Which of 12 crystals of two elements has a density of 5.34 g/cm³, within 0.20 g/cm³? We calculate the density one candidate at a time with PBEsol+rVV10 in VASP 6.6.1. The following table collects the mean atomic mass, which is known in advance for all candidates.

| candidate | mean atomic mass (u) |
|---|---|
| GeI2 (CdI2 type) | 108.8 |
| TaSe2 (CdI2 type) | 113.0 |
| Mg3Sb2 (P-3m1) | 63.3 |
| PbSe (rock salt) | 143.1 |
| TaN (NiAs type) | 97.5 |
| GaF (zinc blende) | 44.4 |
| Eu2O3 (P-3m1) | 70.4 |
| ZnS (P6_3mc) | 48.7 |
| YSb (rock salt) | 105.3 |
| BeTe (zinc blende) | 68.3 |
| NiO (rock salt) | 37.3 |
| TaS2 (CdI2 type) | 81.7 |

Since earlier results for crystals of two elements show a higher mean atomic mass mostly accompanying a higher density, the search among them relied on this tendency. Starting with GaF, the calculated density is 3.50 g/cm³. This is too low, so a crystal with a higher mean atomic mass comes next: Mg3Sb2, whose mean atomic mass is 63.3 u. It gives 4.09 g/cm³. From the last two results, a linear estimate suggests a mean atomic mass of about 103.3 u. Among the remaining crystals, YSb (105.3 u) lies nearest and gives 6.13 g/cm³. The straight line through the last two points reaches the target at a mean atomic mass near 89.0 u, and TaS2, whose mean atomic mass of 81.7 u is closest among those left, yields 7.34 g/cm³. With TaS2, the result moves away from the target despite the rule of thumb, so the mean atomic mass is not the only factor. The search goes on. With the result too high, the search moves to BeTe, whose mean atomic mass of 68.3 u is lower, and obtains 5.15 g/cm³. Since this result lies within the tolerance, the crystal is the one sought, and no further candidates were needed.